# Setting the volume per atom of ThAsTe (P4/nmm) through the share of As replaced by P

At which share of As replaced by P does the volume per atom of ThAsTe (P4/nmm) reach 27.12 Å³, within 0.05 Å³? Answered by r2SCAN calculations in the unnamed code. The settings are limited to 0, 25, 50, 75 and 100 %.

Start at 0 %, giving 27.67 Å³. Since the first run already sat at an end of the range and came out too high, the search can only move the other way. 25 % gives 27.42 Å³.

The last two points, joined by a straight line, give about 55 %. Closest available is 50 %, giving 27.15 Å³. The target of 27.12 Å³ is met within tolerance, so the search stops here.